This section determines the share of Se replaced by S at which CdSe (zinc blende) attains a lattice parameter a of 6.0390 Å, with a tolerance of 0.0100 Å. All runs use PBE+D3 in GPAW. Runs are possible at 0, 25, 50, 75 and 100 % and at no other setting.

The first run, at 100 %, gives 5.8453 Å. With the first run at the edge of the range and its value too low, one side of the range is closed. The next run is at 50 %. Its value is 5.9710 Å. The last two runs define a straight line. It meets the target at roughly 23 %, so the next run is at 25 %. The value is 6.0345 Å. This meets the target of 6.0390 Å within the tolerance. The search stops after three runs.

All of these runs are collected in the following table. They appear in the order in which they were carried out.

```
share replaced (%),a (Å)
100,5.8453
50,5.9710
25,6.0345
```